The task: find the pressure at which Co4NiGe (P-6m2) has a volume per atom of 10.77 Å³, give or take 0.02 Å³. Each trial is a PBEsol calculation run in VASP. Keep in mind that results can be obtained for 0, 2.5, 5 and 7.5 GPa only, so those are the settings we can check.

As a starting point we take 0 GPa, which gives 10.88 Å³. So far the result is too high. Here it helps that pressure lowers the volume per atom. Following that, we move to 5 GPa, which gives 10.64 Å³.

A straight line through the last two runs reaches the target at about 2.3 GPa. The nearest available setting is 2.5 GPa, and it gives 10.76 Å³. We are within the tolerance now, and the search stops.

Here is the complete list of runs, in the order in which they were done.

\begin{tabular}{lr}
\hline
pressure (GPa) & volume per atom (Å³) \\
\hline
0 & 10.88 \\
5 & 10.64 \\
2.5 & 10.76 \\
\hline
\end{tabular}